# Finding the biaxial strain in the (100) plane at which CuInS2 (I-42d) reaches a target mean nearest-neighbour distance

In this protocol the biaxial strain in the (100) plane is varied until the mean nearest-neighbour distance of CuInS2 (I-42d), calculated with PET-OMat-S in UPET, matches 2.3603 Å within 0.0009 Å. Runs are available at -3, -2, -1 and 0 % and at no other setting.

Starting at 0 %, we obtain 2.3730 Å.

As the current result is too high and stretching a crystal usually moves its atoms apart, the search continues on the side this indicates, with -1 %. That run gives 2.3668 Å.

Drawing a straight line through the two most recent results, we estimate that the target is reached near -2.0 %. We therefore run at -2 %, the closest available setting, and obtain 2.3608 Å.

Since this falls inside the tolerance, the search ends, after three runs in total.